The task is to find the strain along [11-20] under uniaxial stress at which Sc2AlN3 (P-3m1) has a volume per atom of 10.385 Å³, to within 0.010 Å³. The volume per atom is calculated with PET-MAD-S 1.6 in UPET 0.3.1. Keep in mind that the crystal can be computed at -1, 0, +1 and +2 % only.

We start at 0 %. The result is 10.256 Å³. The value so far is too low. Since stretching a crystal usually gives it more volume, the next setting to try is +1 %, which gives 10.320 Å³. A straight line through the last two runs reaches the target at about +2.0 %. The nearest available setting is +2 %, which gives 10.385 Å³. This meets the target of 10.385 Å³ within the tolerance, and the search ends.

The runs described so far are summarised in the following table, in the order they were made.

<table>
<tr><th>strain (%)</th><th>volume per atom (Å³)</th></tr>
<tr><td>0</td><td>10.256</td></tr>
<tr><td>1</td><td>10.320</td></tr>
<tr><td>2</td><td>10.385</td></tr>
</table>